**Candidates for a given density of states near the Fermi level among crystals that contain iridium**

It is to be found which of 9 crystals that contain iridium reaches a density of states near the Fermi level of 1.50 states/eV per atom to within 0.03 states/eV per atom. For this, PBE calculations in VASP are run on one candidate at a time. The crystal structures had been relaxed with PBEsol before these calculations were made. The table below lists the known mean atomic mass of each candidate.

```
candidate   structure  mean atomic mass (u)
TiIrSi2        P2_1/m                 74.06
PtRhIr2        P4/mmm                170.61
Co2NiIr          P3m1                 92.19
PdIr5SiGe2       Amm2                137.87
Al3Cu2Ir         Fmm2                 66.71
PtIr            P-3m1                193.65
RhIr3           P-6m2                169.89
PdIrSi           Amm2                108.91
IrRu             R-3m                146.64
```

For crystals that contain iridium, it is known from earlier results that a higher mean atomic mass mostly goes with a higher density of states near the Fermi level. Candidates are chosen with this in mind. A first calculation was made for Co2NiIr, giving 1.28 states/eV per atom. To bring the result up, a candidate with a higher mean atomic mass is needed. The next calculation is for PdIrSi, with a mean atomic mass of 108.91 u, and gives 0.44 states/eV per atom. The result for PdIrSi moved away from the target, against the rule of thumb, so the mean atomic mass is evidently not all that counts. The search was continued. To bring the result up, a candidate with a higher mean atomic mass is needed. The next calculation is for PtIr, with a mean atomic mass of 193.65 u, and gives 1.49 states/eV per atom. Since this crystal meets the target, it is taken as the result of the search, which required three runs.